# Maximum zone-centre phonon frequency without LO shift of TiCoSb (half-Heusler) as a function of pressure

The question considered here is at which pressure the maximum zone-centre phonon frequency without LO shift of TiCoSb (half-Heusler) reaches 270 cm⁻¹, to within 1 cm⁻¹. It is answered by calculations with PBEsol in VASP 6.6.1. Only the settings 0, 2, 4 and 8 GPa are accessible to calculation.

The first run, at 0 GPa, gives 264 cm⁻¹.

The next run uses 2 GPa and gives 270 cm⁻¹. It was chosen because the first run, at a setting at one end of the range, had given a value that was too low, which left only settings on one side. This result agrees with the target of 270 cm⁻¹ within the tolerance, and the search ends after two runs.